Calculations with rev-vdW-DF2 in Quantum ESPRESSO are used to find the biaxial strain in the (001) plane at which AsF5 (I4/m) has a density of 3.456 g/cm³, within 0.007 g/cm³. Only the settings -0.5, 0, +0.5 and +1 % are available for runs.

The initial calculation is performed at 0 % and yields 3.507 g/cm³. The value obtained so far is too high. Since stretching a crystal usually lowers its density, +0.5 % was run next, and 3.474 g/cm³ was obtained.

A straight-line estimate through the last two points gives about +0.77 %. The nearest available setting is +1 %, and it yields 3.441 g/cm³. Between the adjacent settings +0.5 % and +1 % the result passes 3.456 g/cm³, but neither run is within the tolerance. The search therefore ends with no setting found. 3.441 g/cm³, for +1 %, is the closest value, and a straight line between the two results reaches 3.456 g/cm³ at about +0.77 %.